Using MS2 in VASP 6.6.1, I calculate the density of states near the Fermi level of 13 crystals that contain iridium one at a time until one gives 0.788 states/eV per atom within 0.020 states/eV per atom. Before these calculations, the structures were relaxed with PBE. Each candidate's mean atomic mass is known beforehand and appears below.

```
candidate,mean atomic mass (u)
HgIr3N (Pm-3m),158.3
Ta2Ir (I4/mcm),184.7
Pd2Ir2Si3Ge (Pm),94.3
MgIrAs2 (R3m),91.6
IrSO (Cmmm),80.1
MgIr3N (Pm-3m),123.0
Sr2IrO4 (I4/mmm),61.6
Mn2FeIr (Heusler),89.5
MnIr3N (Pm-3m),129.1
ZnIr3N (Pm-3m),131.2
CoNiIr2Si4 (Pm),76.8
HfNiIr2Si4 (Pm),91.7
CdIr3N (Pm-3m),140.6
```

Among crystals that contain iridium, those with a higher mean atomic mass have mostly shown a higher density of states near the Fermi level in earlier results. I relied on this when selecting candidates.

MnIr3N comes first, and its density of states near the Fermi level is 0.825 states/eV per atom. Since the value is above the target, I choose MgIr3N, whose mean atomic mass is lower at 123.0 u. Its result is 0.791 states/eV per atom. It matches the target of 0.788 states/eV per atom, so the search ends with this crystal.